# A search among crystals that contain niobium for a given formation energy

Among 12 crystals that contain niobium, one with a formation energy of −0.8567 eV/atom, within 0.0500 eV/atom, is sought. Candidates are calculated one at a time with PBE in GPAW. For each candidate the mean nearest-neighbour distance is known from earlier calculations and appears in the following table.

```
candidate  structure  mean nearest-neighbour distance (Å)
TiTaNbN3        C2/c                                 2.14
Ta2NbP3        P-6m2                                 2.54
Nb6AuPt         Pm-3                                 2.65
Ta2NbTe6          Cm                                 2.75
TaNbV2O8        Pmmm                                 2.00
NbAl          P4/mmm                                 2.82
Ti2TaNbN4       P2/m                                 2.15
Ta2NbC3         C2/m                                 2.23
NbWMo2       Heusler                                 2.77
NbSi3Ge3C        R3m                                 2.13
Nb2AsP            Cm                                 2.56
TaNbAs3P          Cm                                 2.59
```

Earlier results for crystals that contain niobium show that those with a larger mean nearest-neighbour distance mostly have a higher formation energy. The choice of candidate follows this rule. The first candidate is NbWMo2, with a formation energy of −0.1086 eV/atom. Since the result lies above the target, the next candidate should have a smaller mean nearest-neighbour distance. The choice is Ta2NbP3 (2.54 Å), giving −0.9852 eV/atom. The last two results, joined by a straight line, point to a mean nearest-neighbour distance of about 2.57 Å. Of the remaining crystals, Nb2AsP, with 2.56 Å, is closest and gives −0.8685 eV/atom. This is the crystal in question, and no further candidates need be examined.